The biaxial strain in the (0001) plane at which the density of ZnCu2SnO4 (P-3m1) equals 5.947 g/cm³, to within 0.008 g/cm³, is found by calculations in LAMMPS with rigid-ion Morse. Runs can be carried out at -1.5, -1, -0.5 and 0 % and at no other setting.

At 0 %, the first run yields 5.898 g/cm³. The last result is too low, and stretching a crystal usually lowers its density. Accordingly, −1 % is tried next. It yields 6.003 g/cm³. Fitting a straight line to the last two runs gives roughly −0.47 %. The closest setting is −0.5 %, where the value is 5.950 g/cm³. The result lies within the tolerance, and the search stops here, after three runs.